Which of 9 crystals that contain zirconium has a formation energy of −1.428 eV/atom, within 0.100 eV/atom? To answer this, we run PBEsol calculations in VASP, one candidate at a time.

Each candidate comes with a known mean atomic mass, listed in the table below.

| candidate | mean atomic mass (u) |
|---|---|
| Ba2ZrSnO6 (Fm-3m) | 58 |
| Zr3Cd2Ag3 (Pmm2) | 103 |
| Ba2ZrSnS6 (P4/mmm) | 68 |
| ZrTiO4 (Pmn2_1) | 34 |
| ZrNiSi (Pnma) | 59 |
| Ca2ZrSnO6 (Amm2) | 39 |
| ZrTiTa2Si4 (Pmmm) | 77 |
| Zr2ZnNiGe2 (Immm) | 75 |
| Zr2CN (P4/nmm) | 52 |

Among crystals that contain zirconium, a higher mean atomic mass mostly goes with a higher formation energy, according to earlier results. This guides which candidate I pick next.

Our first calculation treats ZrTiO4 and gives a formation energy of −3.223 eV/atom.

With the result below the target, we turn to a higher mean atomic mass. The candidate Ba2ZrSnS6 has a mean atomic mass of 68 u and gives −1.414 eV/atom.

This matches −1.428 eV/atom within the tolerance, so the search ends here after two runs.